Using VASP at the r2SCAN level, I search for the strain along [001] under uniaxial stress that brings the volume per atom of BaSrZr2O6 (P4/mmm) to 14.81 Å³, with a tolerance of 0.01 Å³. The settings available to me were 0, +0.8, +1.6 and +2.4 %, and I have no results in between.

The initial run at +1.6 % gives a value of 14.73 Å³.

At this point my result was too low. It is known that stretching a crystal usually gives it more volume, so the next setting I chose was +2.4 %, and it yielded 14.80 Å³. This is close enough to 14.81 Å³ to meet the tolerance, and I stopped there.